Among 11 point defects in crystals that contain sulfur, a change in volume per atom of 0.431 % (tolerance 0.100 %) is sought. Each candidate is calculated in turn with r2SCAN+D3(BJ)-ATM using the unnamed plane-wave code.

Previously calculated distance to the site's neighbours for each candidate:

| candidate | crystal structure | defect | mean distance to neighbours (Å) |
|---|---|---|---|
| ZnS | wurtzite | Rh-doped, cell of 36 atoms | 2.374 |
| W2SeS3 | P3m1 | N-doped, cell of 24 atoms | 2.009 |
| TiS2 | CdI2 type | Nb-doped, cell of 27 atoms | 2.452 |
| Zn6TeSe3S2 | P2 | N-doped, cell of 24 atoms | 1.978 |
| Mo4Se3S5 | P3m1 | As-doped, cell of 36 atoms | 2.527 |
| Cd3SeS2 | P3m1 | Cl-doped, cell of 24 atoms | 2.766 |
| Cu2ZnSnS4 | I-4 | Cd-doped, cell of 32 atoms | 2.493 |
| MoSeS | R3m | As-doped, −3% biaxial strain in the (0001) plane, cell of 36 atoms | 2.524 |
| SrCu2SiS4 | I-42m | Ge-doped, cell of 32 atoms | 2.206 |
| Ta3S5 | P1 | 10% Cl | 2.538 |
| CdS | wurtzite | Te-doped, cell of 48 atoms | 2.840 |

In earlier results for point defects in crystals that contain sulfur, the change in volume per atom is mostly larger when the distance to the site's neighbours is larger. This is used to choose the next candidate.

Run 1 is Ta3S5 with 10% Cl. Its change in volume per atom is 1.616 %.

Too high. The next choice is Rh-doped ZnS, whose distance to the site's neighbours is smaller at 2.374 Å. It yields 0.391 %.

This crystal meets the criterion, so no further candidates are checked.